Search for a target shear modulus among crystals that contain barium

We search 11 crystals that contain barium for a shear modulus of 26 GPa, allowing a tolerance of 2 GPa. Each candidate is treated individually with MACE at the MACE-MPA-0 level. Previously calculated values of the formation energy are available for all candidates and are reported in the table that follows.

| candidate | structure | formation energy (eV/atom) |
|---|---|---|
| Ba3Al3SiGe2 | R32 | -0.452 |
| Ba4Zr3SnO12 | P4/mmm | -3.119 |
| CsBaBr3 | Pnma | -2.210 |
| BaEuTi2O6 | P4/mmm | -3.262 |
| Ba3Al3Si2Ge | R32 | -0.422 |
| BaCuRuAs2 | I-4m2 | -0.497 |
| Ba4BiSb2AsO12 | I4/mmm | -2.110 |
| Ba3ZrNb2O9 | P-3m1 | -3.051 |
| BaSrHfPbO6 | P4_2/mmc | -2.657 |
| BaNbSbO6 | P312 | -2.479 |
| Ba2NbBiO6 | Fm-3m | -2.569 |

The choice of the next candidate is informed by earlier results for crystals that contain barium, in which the shear modulus tends to be lower where the formation energy is higher. We begin with Ba4BiSb2AsO12, for which the shear modulus comes out as 60 GPa. The result being too high, the search proceeds to BaCuRuAs2, whose formation energy of -0.497 eV/atom is higher. It returns 27 GPa. Accordingly, this is the crystal in question, and the search ends here.